We seek, among 11 cadmium-doped crystals, a crystal with a change in volume per atom of -0.53 % to within 0.10 %. Each candidate is calculated in turn with PBE, using VASP. Earlier calculations provide the distance to the site's neighbours for every candidate, as collected below.

| candidate | crystal structure | defect | mean distance to neighbours (Å) |
|---|---|---|---|
| NaCrO2 | C2/m | Cd-doped, cell of 32 atoms | 2.41 |
| In | bcc | Cd-doped, cell of 32 atoms | 3.25 |
| Ta2Ag2Te3S3 | Amm2 | Cd-doped, cell of 30 atoms | 2.67 |
| AlIn2As2P | P3m1 | Cd-doped, cell of 24 atoms | 2.60 |
| Al3Pt2 | P-3m1 | Cd-doped, cell of 30 atoms | 2.73 |
| GaInP2 | R3m | Cd-doped, −1% biaxial strain in the (0001) plane, cell of 32 atoms | 2.53 |
| AlInS3 | R3c | Cd-doped, cell of 30 atoms | 2.69 |
| K2LiAlH6 | R-3m | Cd-doped, cell of 40 atoms | 2.23 |
| AlInSbAs | Pmm2 | Cd-doped, cell of 32 atoms | 2.75 |
| In2AsP | R3m | Cd-doped, +3% biaxial strain in the (0001) plane, cell of 28 atoms | 2.67 |
| Tl2SnAs2S6 | P-3 | Cd-doped, cell of 33 atoms | 2.57 |

Earlier results for cadmium-doped crystals show that those with a larger distance to the site's neighbours mostly have a smaller change in volume per atom. This guides the choice among the candidates.

The first candidate is Cd-doped AlIn2As2P, whose change in volume per atom comes out as -0.32 %. Since the result exceeds the target, we turn to a larger distance to the site's neighbours and take Cd-doped Ta2Ag2Te3S3, with 2.67 Å, which gives 0.81 %. With Cd-doped Ta2Ag2Te3S3 the result moves away from the target rather than towards it. The distance to the site's neighbours is thus not all that matters, though it still guides the further search. Being too high, this points towards a larger distance to the site's neighbours. The candidate Cd-doped AlInSbAs, with a distance to the site's neighbours of 2.75 Å, gives -0.35 %. As the last result is too high, we move to Cd-doped In, whose distance to the site's neighbours is larger at 3.25 Å, and obtain -0.48 %. Cd-doped In meets the target with -0.48 %, after four runs in all.